Screening crystals of two elements for a target minimum direct gap

Candidates from 8 crystals of two elements are calculated one by one with TPSS in Quantum ESPRESSO 7.5 until one has a minimum direct gap of 3.9 eV within 0.1 eV. Before the calculations, each structure was relaxed with PBEsol.

The mean atomic mass of each candidate is already known:

| candidate | mean atomic mass (u) |
|---|---|
| Al2O3 (R3m) | 20.39 |
| BeS (wurtzite) | 20.54 |
| ZnS (wurtzite) | 48.72 |
| BeO (zinc blende) | 12.51 |
| CuI (wurtzite) | 95.22 |
| LiBr (CsCl type) | 43.42 |
| Sc2O3 (R3m) | 27.58 |
| ZrO2 (P4_2/nmc) | 41.07 |

The choice uses the trend found earlier for crystals of two elements: a higher mean atomic mass mostly comes with a smaller minimum direct gap.

We start with BeS, whose minimum direct gap comes out as 5.4 eV.

Being too high, the result calls for a higher mean atomic mass. ZrO2, with 41.07 u, gives 4.4 eV.

From the last two results, a straight line suggests a mean atomic mass of about 51.34 u. ZnS, with 48.72 u, is nearest among the rest and gives 2.5 eV.

A straight line through the last two points gives a mean atomic mass of about 43.08 u. We take LiBr, whose mean atomic mass of 43.42 u is nearest among those left, and obtain 3.9 eV.

It is thus the crystal sought, identified after four runs.